## Screening crystals of space group C2/m for a target formation energy

Among 13 crystals of space group C2/m, which reaches a formation energy of -1.4658 eV/atom to within 0.1000 eV/atom? Unnamed-code calculations with r2SCAN, one candidate at a time, will tell. The candidates and their known mean atomic mass:

| candidate | mean atomic mass (u) |
|---|---|
| TaCo2N3 | 57 |
| YSc4AlN6 | 32 |
| Nb4V2C3 | 57 |
| Cu3Au4PdSn4 | 130 |
| TiMo6 | 89 |
| Y3Sc2AlN6 | 39 |
| MgTiO3 | 24 |
| Mg6Se5S | 48 |
| GaInAu2O4 | 80 |
| Cu5Ir | 85 |
| Ca2Nb2O7 | 34 |
| Ca2Mg4Te5S | 71 |
| MgAl5 | 27 |

In earlier results for crystals of space group C2/m, mean atomic masses and formation energies mostly rise together: a higher mean atomic mass, a higher formation energy. The selection follows this trend.

First run: Ca2Mg4Te5S, giving -1.3400 eV/atom.

Above the target. Next is TaCo2N3, whose mean atomic mass is lower at 57 u, with a result of -0.2197 eV/atom.

TaCo2N3 gives a result further from the target than its mean atomic mass would suggest. The mean atomic mass is not all that counts, and the search goes on. Since that is too high, MgTiO3, with a lower mean atomic mass of 24 u, is next. Result: -3.1824 eV/atom.

From the last two results, a linear estimate puts the target near a mean atomic mass of 43 u. The next candidate is therefore Y3Sc2AlN6, with 39 u. It gives -1.7856 eV/atom.

The linear estimate is a mean atomic mass of about 42 u. Of the remaining candidates, Mg6Se5S comes closest with 48 u, and it gives -1.4933 eV/atom.

This crystal matches the target value -1.4658 eV/atom, so the search stops after five runs.